The aim is to identify, among 13 crystals that contain lanthanum, a crystal with a mean nearest-neighbour distance within 0.03 Å of 3.28 Å. The mean nearest-neighbour distance is obtained with PBEsol in VASP for a single candidate at a time.

Known in advance for all candidates is the mean atomic mass, as listed here:

```
candidate              mean atomic mass (u)
LaLuTa2O8 (P2)                           67
LaRh2 (cubic Laves)                     115
LaIn2SbO6 (R32)                          59
La2ScAlO6 (R3)                           45
La2ZrPbO6 (R32)                          67
La2Al3Ga3Pt4 (P6/mmm)                   112
Li2La2GaSi2 (Cmc2_1)                     60
LaFe2BiO6 (R32)                          56
LaTiTaNbO8 (P2)                          49
La6TiVO12 (P-62m)                        56
LaBiO3 (P-3m1)                           79
LaI3 (P6_3/m)                           130
La4Te2SO3 (C222)                         89
```

Among crystals that contain lanthanum, a higher mean atomic mass has generally gone together with a larger mean nearest-neighbour distance in earlier results, and the search makes use of this.

La4Te2SO3 is calculated first and gives 2.62 Å. Being too low, this result points to a crystal with a higher mean atomic mass. The choice falls on LaI3 (130 u), which yields 3.27 Å. This crystal is the one sought, and the search concludes after two runs.